# A target density among crystals that contain silver

One at a time, 12 crystals that contain silver are calculated with r2SCAN in VASP 6.6.1 until one shows a density of 12.025 g/cm³, within 0.300 g/cm³.

The following table gives the known mean atomic mass of each candidate.

| candidate | mean atomic mass (u) |
|---|---|
| Ta4Ag2O11 (R-3c) | 66 |
| Ag3AsO3 (R3c) | 64 |
| CaAgAs (P-62m) | 74 |
| Cu5AgSn2 (Pmm2) | 83 |
| BaAg2Se2 (I4/mmm) | 102 |
| AgW (Cmmm) | 146 |
| Ag2Au2SnSb (Pmm2) | 142 |
| NaBeAgF4 (P6_3) | 31 |
| CrAgO2 (C2/m) | 48 |
| CdAg2Au (Heusler) | 131 |
| CsRbAgSbCl6 (F-43m) | 66 |
| InCuAg2 (P-6m2) | 99 |

The choice is guided by earlier results for crystals that contain silver: in these, a higher mean atomic mass mostly comes with a higher density.

1. For Ta4Ag2O11, the first candidate, the result is 8.955 g/cm³.
2. That is too low, so a crystal with a higher mean atomic mass comes next: BaAg2Se2, whose mean atomic mass is 102 u. It gives 6.778 g/cm³.
3. With BaAg2Se2, the result moved further from the target, against the guide, so the mean atomic mass alone does not settle the matter. The search goes on. With the result below the target, AgW is chosen for its higher mean atomic mass of 146 u. It gives 14.633 g/cm³.
4. Linear estimation from the last two results suggests a mean atomic mass of about 131 u. Nearest among those left is CdAg2Au, with 131 u, which gives 12.075 g/cm³.

The crystal thus meets the target within the tolerance, and the search ended.